What pressure gives TaSe2 (P6_3/mmc) the lattice parameter a we want?

We want the pressure at which TaSe2 (P6_3/mmc) has a lattice parameter a of 3.3654 Å, to within 0.0020 Å, and we find it with LDA calculations in GPAW. Only 0, 1, 2 and 4 GPa are available as settings for the runs.

We start at 0 GPa and get 3.3899 Å.
The value so far is too high. Since pressure usually shortens the lattice parameters, the next setting to try is 2 GPa, which gives 3.3666 Å.
This meets the target of 3.3654 Å within the tolerance, so no further runs are needed. In all, the search took two runs.